At which pressure does the volume per atom of TaSO (Pmn2_1) reach 14.511 Å³, within 0.040 Å³? I ran PBEsol calculations in GPAW 26.7.0 to find out. Calculations were possible at 0, 1.5, 3 and 6 GPa, and at no other settings.

At 0 GPa the result is 15.287 Å³. The value so far is too high. Since pressure lowers the volume per atom, the next run goes to 3 GPa, which gives 14.882 Å³. The last two runs, joined by a straight line, hit the target at roughly 5.7 GPa. 6 GPa is the nearest setting I can use, and it gives 14.537 Å³. That is within the tolerance, so the search stops here.